Which of 10 crystals that contain zinc has a density of 3.5 g/cm³, to within 0.1 g/cm³? Candidates are calculated one after another with r2SCAN in the unnamed plane-wave code. Each candidate is listed below with its previously known mean atomic mass.

```
candidate,mean atomic mass (u)
MgZn3S4 (P3m1),44
ZnP2 (Pna2_1),42
ZnNiSn2 (P-3m1),90
ZnAlPSe (R3m),51
ZnSnSb2 (P-4m2),107
Zn3HgSe4 (Cm),89
SrZn2O3 (Cmmm),44
ZnHgSeS (P3m1),94
Zn3CdO4 (Pmm2),47
V2Zn5Al (C222),57
```

Earlier results for crystals that contain zinc show that those with a higher mean atomic mass mostly have a higher density. This trend guides the choice of the next candidate.

1. The search begins with ZnNiSn2, for which the calculated density is 7.9 g/cm³.
2. With the value too high, ZnP2 is chosen next for its lower mean atomic mass of 42 u. The calculation returns 3.6 g/cm³.

This lies within the tolerance around the target of 3.5 g/cm³, so this crystal is the one sought. The search required two runs.